Here's a search for the share of Si replaced by Zn at which TiNbSi4 (F222) has a density of states near the Fermi level of 0.285 states/eV per atom (tolerance 0.001 states/eV per atom). All runs are PBEsol, done in the unnamed plane-wave code. Runs are limited to 0, 4.17, 6.25 and 25 %, and no other settings are available.

At 0 %, the first calculation comes out at 0.278 states/eV per atom. That first value was too low, and because it came from the setting at the edge of the range, there's just one direction left to try. 4.17 % came next and gave 0.282 states/eV per atom. A straight-line fit to the last two runs points to about 7.3 %. The nearest setting is 6.25 %, with a result of 0.285 states/eV per atom. This one is inside the tolerance, which ends the search.